The aim was to find, among 14 crystals that contain calcium, a crystal with a bulk modulus of 132 GPa within 6 GPa. Calculations used PBE in GPAW 26.7.0, one candidate after another. We list below the formation energy of each candidate. The values come from earlier calculations.

| candidate | formation energy (eV/atom) |
|---|---|
| CaPbB4C4 (I422) | 0.00 |
| Ca6SiCO2 (Fm-3m) | -1.04 |
| CaPbF4 (R-3m) | -3.11 |
| CaMg2Bi2 (P-3m1) | -0.56 |
| CaSiO3 (cubic perovskite) | -2.73 |
| BaCaZr2O6 (Pmm2) | -3.24 |
| CaCdSeS (Pmm2) | -1.21 |
| CaLu2S4 (spinel) | -2.04 |
| CaPb3Se4 (Pm-3m) | -0.92 |
| CaHfO3 (cubic perovskite) | -3.17 |
| K5Ca2P3 (I4/mmm) | -0.53 |
| CaHg (CsCl type) | -0.56 |
| Rb2CaZnBr6 (Fm-3m) | -1.64 |
| K5SrCaP3 (I-4m2) | -0.51 |

We guided the choice by a trend seen in earlier results for crystals that contain calcium. Those with a higher formation energy mostly show a lower bulk modulus. We began with CaLu2S4, which gives 61 GPa. The value is too low. The next candidate, BaCaZr2O6, has a lower formation energy of -3.24 eV/atom and gives 127 GPa. The result lies within the tolerance. This crystal is the one sought for a target of 132 GPa, found after two runs.